The goal is the biaxial strain in the (0001) plane that brings the density of BiTe (P-3m1) to 8.165 g/cm³, with a tolerance of 0.006 g/cm³. The runs use PET-OMat-S+D3(BJ) in UPET 0.3.1. Only the settings 0, +0.8, +1.6 and +2.4 % are available for runs.

Starting at 0 %, the calculation gives 8.249 g/cm³.
Because stretching a crystal usually lowers its density, a result that is too high points to +1.6 % as the next setting. That run gives 8.165 g/cm³.
That is within the tolerance, which ends the search after two runs.